This section describes how I searched 8 films that contain aluminium for a minimum direct gap of 2.325 eV (within 0.070 eV), computing the minimum direct gap for each candidate in turn with PBEsol in VASP 6.6.1.

Each candidate's mean nearest-neighbour distance was already available from earlier calculations. I list them here.

| candidate | crystal structure | film | mean nearest-neighbour distance (Å) |
|---|---|---|---|
| Al3Ga2As4P(100) | I-4m2 | 6.0 Å | 2.4183 |
| Al4GaSb5(010) | Imm2 | 10.9 Å | 2.6549 |
| NaLiAl2O4(010) | C2/m | 4.3 Å | 1.9002 |
| AlGaS3(001) | C2/m | 6.8 Å | 2.2409 |
| ScAlInN3(11-20) | P3m1 | 9.4 Å | 2.0548 |
| Al5SbAs4(11-20) | R3m | 8.2 Å | 2.4638 |
| GaAlN2(100) | Pmn2_1 | 6.3 Å | 1.8396 |
| ZnAlPS(11-20) | R3m | 5.7 Å | 2.2857 |

I picked the next candidate using a trend seen in earlier results for films that contain aluminium, where those with a larger mean nearest-neighbour distance mostly have a smaller minimum direct gap. For the first candidate, ZnAlPS(11-20), the calculation gives 1.154 eV. The value is below the target. Moving to a smaller mean nearest-neighbour distance, I calculated GaAlN2(100), whose mean nearest-neighbour distance is 1.8396 Å, and found 2.303 eV. That is within the tolerance of the target, and I stopped the search at this crystal.